Among 11 crystals that contain gallium, I looked for one with a band gap of 2.81 eV to within 0.10 eV, running PBEsol in SIESTA 5.4.2 on one candidate after the other. These runs start from structures that had already been relaxed with LDA.

Every candidate has a known mean atomic mass, shown in the following table.

| candidate | mean atomic mass (u) |
|---|---|
| Al2GaInN4 (I-4) | 36.82 |
| Ti2GaP3 (P-6m2) | 43.06 |
| Al2Ga2AsN3 (Cm) | 38.79 |
| AlGa4InN6 (Cm) | 42.06 |
| Al2GaInO6 (P-3m1) | 33.45 |
| Ga3AlN4 (P3m1) | 36.52 |
| GaIn5N6 (P31m) | 60.66 |
| GaInBi2 (P-4m2) | 150.63 |
| Lu2ScGaO6 (P-6m2) | 56.06 |
| Sc2GaInO6 (P-3m1) | 37.04 |
| Y2GaP3 (P-6m2) | 56.74 |

Among crystals that contain gallium, a higher mean atomic mass has mostly gone with a smaller band gap in earlier results, so the next candidate is chosen accordingly.

1. I started with Sc2GaInO6 and got a band gap of 2.28 eV.
2. That is too low, so the next pick has a lower mean atomic mass: Al2GaInO6, with 33.45 u. It gives 2.81 eV.

The calculation for Al2GaInO6 gives 2.81 eV, which meets the target of 2.81 eV after two runs.